**Matching a set ionisation energy among films that contain selenium**

Which of 9 films that contain selenium has an ionisation energy of 5.17 eV, within 0.05 eV? The ionisation energy is calculated with PBEsol in GPAW with local orbitals, one candidate at a time. The geometries come from an earlier relaxation with r2SCAN. The band gap of each candidate, known from earlier calculations:

```
candidate	crystal structure	film	band gap (eV)
ZnHgTeSe(11-20)	P3m1	8.6 Å	1.137
Cd2SeS(100)	Pmn2_1	8.4 Å	1.523
Pb3Se2S(11-20)	P-3m1	4.3 Å	1.550
GeSn2Te2Se(11-20)	P3m1	6.4 Å	0.694
Ge6TeSe5(010)	Cm	5.9 Å	1.111
Cd3SeS2(100)	Imm2	8.4 Å	1.568
MgHgSe2(11-20)	R3m	4.3 Å	2.074
ZnCd2Te2Se(010)	Imm2	8.8 Å	1.177
Zn5Te4Se(010)	Cm	4.2 Å	2.628
```

Guide for films that contain selenium, from earlier results: a larger band gap mostly comes with a higher ionisation energy.

First: Zn5Te4Se(010), with an ionisation energy of 5.46 eV. The result exceeds the target, so the search moves to a smaller band gap: MgHgSe2(11-20) (2.074 eV) yields 5.90 eV. MgHgSe2(11-20) goes the wrong way despite its band gap. Other factors count too, and the search continues. To bring the result down, we look for a crystal with a smaller band gap. ZnCd2Te2Se(010), at 1.177 eV, gives 5.26 eV. A straight line through the last two results puts the target at a band gap of about 1.051 eV. Of those left, Ge6TeSe5(010) comes nearest (1.111 eV) and gives 5.15 eV. With this result the search is complete: this crystal meets 5.17 eV.